## Worked exercise: setting the volume per atom of Co3Pd2PtO6 (C2/m) through the biaxial strain in the (010) plane

The exercise asked at which biaxial strain in the (010) plane the volume per atom of Co3Pd2PtO6 (C2/m) reached 10.156 Å³, within 0.010 Å³. Calculations with PET-OMAD-S in UPET were used to answer it. Calculations were limited to the settings -0.75, 0, +0.75 and +1.5 %.

A first run was made at 0 %. It gave 10.061 Å³.

At this stage the value was too low. It is known that stretching a crystal usually gives it more volume. The search therefore continued with +0.75 %, and the result was 10.151 Å³.

This fell within the tolerance, so the search was complete after two runs.